For Cu2ZnSnS4 (I-4), the question is at which pressure the lattice parameter c reaches 10.4750 Å, within 0.0200 Å. Calculations with PBEsol in VASP answer it one run at a time. The calculations can only be carried out at a fixed set of settings, namely 0, 4, 8 and 16 GPa.

The search opens at 0 GPa, with a result of 10.7606 Å. It is known that pressure usually shortens the lattice parameters. Because the result obtained so far is too high, the next run uses 4 GPa, and it yields 10.6017 Å.

A linear estimate from the last two runs puts the target near 7.2 GPa. The nearest setting we can use is 8 GPa, and it yields 10.4716 Å. That result lies within the tolerance, and the search ends here, after three runs.